Finding the biaxial strain in the (110) plane that gives Ge (diamond) a set density

The density of Ge (diamond) depends on the biaxial strain in the (110) plane. We look for the setting that gives 5.37 g/cm³, within 0.01 g/cm³. Each run uses r2SCAN in VASP. Only a fixed set of settings is available: -1.5, -1, -0.5 and 0 %.

Run one uses 0 % and yields 5.28 g/cm³.

Physics points the way here: stretching a crystal usually lowers its density. With the value too low, we pick −1 %. The result is 5.36 g/cm³. This lies within the tolerance of the target, so the search ends.